### Finding the share of O replaced by Se that gives Cu2O (Pn-3m) the wanted density

To find out which share of O replaced by Se brought the density of Cu2O (Pn-3m) to 5.702 g/cm³ (within 0.060 g/cm³), I did a series of calculations in the unnamed code with r2SCAN+D4. Runs were possible at 0, 25, 50, 75 and 100 % and at no other settings.

My first run was at 100 %. It gave 4.999 g/cm³. The result from the first run, made at an end setting, was too low. Because no setting existed past that end, the search could only continue in one direction, and 50 % gave 5.668 g/cm³. That matched the target of 5.702 g/cm³ within the tolerance, so I stopped.